Question: which of 8 crystals that contain lanthanum has a mean nearest-neighbour distance of 2.70 Å, within 0.02 Å? The mean nearest-neighbour distance is calculated with AM05 in VASP, one candidate at a time. The table lists the known mean atomic mass of each candidate.

```
candidate                  mean atomic mass (u)
LaGa2 (P6/mmm)                               93
LaCrO3 (cubic perovskite)                    48
LaYN2 (P4/mmm)                               64
LiLaCu2P2 (P-3m1)                            56
LaB6 (Pm-3m)                                 29
La3AlO (Pm-3m)                               92
LaO (rock salt)                              77
LaIr3Ge2 (P6/mmm)                           143
```

The choice uses a trend from earlier results for crystals that contain lanthanum: where the mean atomic mass is higher, the mean nearest-neighbour distance is mostly larger.

First candidate: LaYN2, with 2.53 Å. To raise the result, the next crystal has a higher mean atomic mass: LaO, 77 u, giving 2.55 Å. Too low, so next a crystal with a higher mean atomic mass: La3AlO, at 92 u. It gives 2.69 Å. The search is over: this is the crystal sought. Total: three runs.